Calculations with PW91 in SIESTA 5.4.2, one candidate at a time, should find which of 11 crystals that contain vanadium has a mean nearest-neighbour distance of 2.17 Å within 0.03 Å. The table below lists the mean atomic mass of each candidate, which is already known:

| candidate | structure | mean atomic mass (u) |
|---|---|---|
| VSiC2 | P3m1 | 25.76 |
| VGaO4 | Cmmm | 30.78 |
| TaNbV2O10 | Amm2 | 38.27 |
| TaVC2 | P4/mmm | 63.98 |
| Hf2TaNbV8 | R3m | 86.53 |
| HfTaV4 | R-3m | 93.87 |
| YVO4 | I4_1/a | 33.97 |
| VN | NiAs type | 32.47 |
| Ti2V | P-6m2 | 48.89 |
| VInAg2O5 | P4mm | 51.28 |
| Sc2V | P-6m2 | 46.95 |

Earlier results for crystals that contain vanadium guide the search. In these crystals, the mean nearest-neighbour distance is mostly larger when the mean atomic mass is higher. The search starts with VSiC2, whose mean nearest-neighbour distance comes out as 1.92 Å. The value falls short, so the search moves to a higher mean atomic mass. TaNbV2O10, at 38.27 u, returns 1.78 Å. The value for TaNbV2O10 moves the wrong way. Clearly the mean atomic mass is not all that counts. A higher mean atomic mass should raise the value, so we try TaVC2 (63.98 u) and find 2.17 Å. This value meets the target of 2.17 Å, so the search has found its crystal.